## Setting the mean nearest-neighbour distance of Sc2AlGaN4 (R3m) through the choice of pressure

For Sc2AlGaN4 (R3m), the pressure giving a mean nearest-neighbour distance of 2.1583 Å within 0.0010 Å is located with PET-OMat-S calculations in UPET 0.3.1. Calculations are available only at 0, 3, 6 and 9 GPa.

At 3 GPa, the first run yields 2.1476 Å. As pressure usually brings the atoms closer together and the result so far is too low, the search moves to 0 GPa, giving 2.1578 Å. This is within tolerance of the target, and the search ends.